Which of these 9 crystals of three elements has a band gap of 2.24 eV, within 0.09 eV? We calculate the band gap one candidate at a time with PBEsol+D3(BJ) in GPAW. Before these calculations, we relaxed all structures with r2SCAN. Below is the mean atomic mass for every candidate, known before the search starts.

```
candidate,mean atomic mass (u)
Ga4SnSe7 (Pc),79
AlGa5N6 (R3),38
Al3As2P (I-4m2),44
SrCu2Sb2 (P4/nmm),92
GePb5C4 (Imm2),116
Na2Be2O3 (P2_1/c),16
Be2HgP2 (P-3m1),56
Ga2AsP (R3m),61
Ge2SeS3 (C2),53
```

We lean on earlier results for crystals of three elements, in which a higher mean atomic mass mostly goes together with a smaller band gap. We began with Ga4SnSe7, whose band gap comes out at 1.63 eV. To bring the value up to the target, we chose a crystal with a lower mean atomic mass, namely Be2HgP2 at 56 u. The result is 0.00 eV. Contrary to the rule of thumb, Be2HgP2 took us further from the target. Clearly the mean atomic mass doesn't decide everything, and the search goes on. Since we fell short, the next candidate is Na2Be2O3, whose mean atomic mass is lower at 16 u. It comes out at 4.39 eV. A straight line through the last two results puts the target at a mean atomic mass of about 36 u. Of the candidates left, AlGa5N6 comes closest, with 38 u, and it gives 2.33 eV. That matches the target of 2.24 eV, so this crystal is our answer and the search is done.